For Si4GeSnC4 (Imm2), the biaxial strain in the (001) plane is sought at which the mean nearest-neighbour distance comes to 1.954 Å (within 0.003 Å). Calculations with PBEsol in VASP 6.6.1 were used for this. Runs can only be performed at the following settings: -3, -1.5, 0, +1.5 and +3 %.

The initial run was done at 0 % and yields 1.980 Å. The value so far is too high. Since stretching a crystal usually moves its atoms apart, the next run uses −3 %, which gives 1.954 Å. That lies within the tolerance, and no further runs were needed.